## Search for a target band gap among crystals that contain germanium

The aim is to find, among 14 crystals that contain germanium, one with a band gap of 2.2 eV to within 0.1 eV. Candidates are calculated one after another using WC in PySCF. The calculations start from structures previously relaxed with PBEsol.

Known values of the mean atomic mass for all candidates appear in the table below.

| candidate | structure | mean atomic mass (u) |
|---|---|---|
| Si7Ge | Amm2 | 34 |
| GeC | P6_3mc | 42 |
| Si3Ge | P-4m2 | 39 |
| Ge2Bi2Se5 | Cm | 106 |
| SiGeO4 | C222_1 | 27 |
| Pd2Ge | P-62m | 95 |
| Cd2CuAg3Ge2Te8 | C2 | 111 |
| Ge4BiSb3Se10 | Pm | 92 |
| Si2GeSnO8 | C2 | 31 |
| Pt4SiGe | P-6 | 147 |
| ZrPtGe | half-Heusler | 120 |
| WMoSi2Ge2 | C2/m | 80 |
| TiPtGe | half-Heusler | 105 |
| CdCu2GeTe4 | Fmm2 | 103 |

Previous results show a trend within crystals that contain germanium: a higher mean atomic mass mostly goes with a smaller band gap. The search uses this to choose.

The search starts with WMoSi2Ge2, whose band gap is found to be 0.0 eV.

Too low a result leads to SiGeO4, a candidate with a lower mean atomic mass (27 u). The calculation gives 4.2 eV.

A straight line through the last two results places the target at a mean atomic mass of about 52 u. Of the remaining candidates, GeC comes closest (42 u), and it gives 2.2 eV.

In total three runs were needed to find the crystal that was looked for.